For Al3Cu2Ir (Fmm2), find the pressure at which the mean nearest-neighbour distance comes to 2.4166 Å within 0.0010 Å. Each run is a calculation with r2SCAN in VASP. Runs can be done only at 0, 1.5, 3 and 6 GPa.

The first run, at 1.5 GPa, gives 2.4099 Å. The value so far is too low. Since pressure usually brings the atoms closer together, the next setting is 0 GPa, which gives 2.4160 Å. The search therefore ends here, after two runs, with a result close enough to 2.4166 Å.